We want to know the pressure at which Nb3CrN4 (Imm2) has a lattice parameter c of 4.9412 Å, to within 0.0070 Å. The runs below were done with PET-MAD-S 1.6 in UPET. Calculations are available only at the following settings: 0, 3, 6 and 12 GPa.

The search begins with a run at 0 GPa. The result is 5.0044 Å.
Given that the value is too high and that pressure usually shortens the lattice parameters, the appropriate next setting is 3 GPa. It yields 4.9836 Å.
A straight line through the two latest points meets the target at roughly 9.1 GPa, so the next run is at the nearest available setting, 12 GPa. It yields 4.9273 Å.
The target is now bracketed by 3 GPa and 12 GPa. We continue at 6 GPa, between these two, which gives 4.9637 Å.
The search ends without a match. Between 6 GPa and 12 GPa the result crosses 4.9412 Å, yet both miss the tolerance. 12 GPa comes closest, giving 4.9273 Å. By linear interpolation, the target would be reached near 9.7 GPa.